The task was to find which of 13 crystals of space group R-3m that contain tungsten had a formation energy of 0.25 eV/atom, within 0.03 eV/atom. The formation energy was calculated with PET-OMat-S in UPET 0.3.1 for one candidate at a time.

The table below lists the mean nearest-neighbour distance of each candidate, taken from earlier calculations.

```
candidate  mean nearest-neighbour distance (Å)
Ta4W3                                   2.7663
Nb2WMo2                                 2.7649
CrWN2                                   2.0850
TiWC2                                   2.1765
WMoC2                                   2.1843
VMn4Cr2W                                2.4367
Zr2VMn4W                                2.6323
TaAlW2Mo4                               2.7277
NiW                                     2.6705
TaW4                                    2.7611
W3Mo4                                   2.7060
NbWSi2                                  2.5266
VWN2                                    2.1073
```

Since earlier results for crystals of space group R-3m that contain tungsten mostly paired a larger mean nearest-neighbour distance with a higher formation energy, this was used to decide which candidate to try.

The first calculation was for VMn4Cr2W, and the result was -0.01 eV/atom. This was too low, so a crystal with a larger mean nearest-neighbour distance was chosen next: W3Mo4, whose mean nearest-neighbour distance was 2.7060 Å. It gave 0.39 eV/atom. The last two results, joined by a straight line, pointed to a mean nearest-neighbour distance of about 2.6117 Å. The next candidate was therefore Zr2VMn4W, with 2.6323 Å, and it gave -0.09 eV/atom. A linear estimate from the last two results placed the target at a mean nearest-neighbour distance of about 2.6845 Å. The nearest candidate left was NiW (2.6705 Å), which gave 0.25 eV/atom. This was the crystal that was being looked for, so the search ended.